Searching crystals that contain germanium for a chosen longitudinal speed of sound

Among 10 crystals that contain germanium, we look for one with a longitudinal speed of sound of 4.54 km/s, within 0.10 km/s. We calculate candidates one by one with PET-OMat-S in UPET. The table lists the mean nearest-neighbour distance of every candidate, taken from earlier calculations.

| candidate | structure | mean nearest-neighbour distance (Å) |
|---|---|---|
| Si7Ge | P-4m2 | 2.38 |
| FeCoSiGe | P4mm | 2.43 |
| YV3Mn3Ge6 | P6mm | 2.57 |
| Zn2Ge2SbP3 | C2 | 2.40 |
| Si7Ge3C2 | Cm | 2.11 |
| CoRu3Si3Ge | Pm | 2.40 |
| ZrWSi2Ge2 | C2 | 2.62 |
| V2GePb | Pmmm | 2.71 |
| ZrGeSnC | P3m1 | 2.30 |
| Ta3Ge5 | Pmmm | 2.65 |

Earlier results on crystals that contain germanium point to a trend: where the mean nearest-neighbour distance is larger, the longitudinal speed of sound is mostly lower. This trend guides the choice.

For Zn2Ge2SbP3, our first candidate, the longitudinal speed of sound is 5.08 km/s.

That is too high, so we turn to a crystal with a larger mean nearest-neighbour distance: FeCoSiGe, with 2.43 Å. It gives 5.34 km/s.

Against the rule of thumb, FeCoSiGe leaves us further from the target, which shows the limits of the mean nearest-neighbour distance as a guide. We need a lower value, so we choose YV3Mn3Ge6, with a larger mean nearest-neighbour distance of 2.57 Å. Its result is 6.10 km/s.

Contrary to the rule of thumb, YV3Mn3Ge6 takes us further from the target. Clearly, the mean nearest-neighbour distance is not all that counts. Since the value lies above the target, we move to a larger mean nearest-neighbour distance and take V2GePb, at 2.71 Å. It yields 4.25 km/s.

We fit a straight line to the last two results and read off a mean nearest-neighbour distance of about 2.69 Å. Next is Ta3Ge5, whose mean nearest-neighbour distance of 2.65 Å is closest. It gives 4.49 km/s.

So this is the crystal we want. The search takes five runs in total.